Among 11 crystals of space group Cm, which one reaches a minimum optical phonon frequency of 31.28 cm⁻¹, within 5.00 cm⁻¹? Calculations with PET-OMat-S in UPET go through them one at a time. Earlier calculations already give the bulk modulus of each candidate:

```
candidate      bulk modulus (GPa)
Zn4Pb4SeS7                   43.2
Ba4Y2ScAlSe10                29.4
In2B3Sb3As2                  51.7
Si6Ge3C                      87.2
KYAl2Au2                     58.5
TiSiC2                      175.6
Ti3NbSi8                    136.1
Ta5NbC2N4                   292.2
Sc2GaIn3N6                  157.8
Cu6SeS5                      78.2
Zn3CdHgTe5                   38.5
```

Previous results for crystals of space group Cm point to a simple pattern. Where the bulk modulus is higher, the minimum optical phonon frequency is mostly higher as well, and the search follows that.

For the first candidate, TiSiC2, the calculated minimum optical phonon frequency is 56.38 cm⁻¹.

Above target. Next is Sc2GaIn3N6, chosen for its lower bulk modulus (157.8 GPa), and it gives 86.95 cm⁻¹.

Contrary to the rule of thumb, Sc2GaIn3N6 moved the result away from the target. Other factors besides bulk modulus are at work, so the search continues. Since the value is too high, we try KYAl2Au2. Its bulk modulus of 58.5 GPa is lower. The result is 66.33 cm⁻¹.

The result is above the target. Moving to a lower bulk modulus, we try Zn3CdHgTe5 (38.5 GPa), which gives 26.65 cm⁻¹.

This crystal meets the target, so the search is done.